Target for AlSn (WC type): density of 5.062 g/cm³, tolerance 0.004 g/cm³. The setting varied is strain along [0001] under uniaxial stress. Calculations use PET-OMAD-S in UPET. We can compute at -4.5, -3, -1.5 and 0 %, and at no setting in between.

First run at -3 % gives 5.031 g/cm³. Current result: too low. Because stretching a crystal usually lowers its density, -4.5 % is the setting to try next. The run gives 5.061 g/cm³. The target is met within tolerance after two runs. No further runs.